For HfSiO4 (Cmmm), the mean nearest-neighbour distance should reach 1.8749 Å, within 0.0020 Å. The task is to find the biaxial strain in the (001) plane at which this happens. Each run is a PBE calculation in Quantum ESPRESSO. We were limited to runs at -1.2, 0, +1.2 and +2.4 %.

I started at 0 %. This gives 1.8633 Å.

So far the result is too low. Since stretching a crystal usually moves its atoms apart, the next setting should be +2.4 %. The run with +2.4 % gives 1.8871 Å.

I drew a straight line through the last two results. It meets the target at about +1.2 %. The nearest setting is +1.2 %, which gives 1.8748 Å.

The target of 1.8749 Å is met within the tolerance. The search took three runs.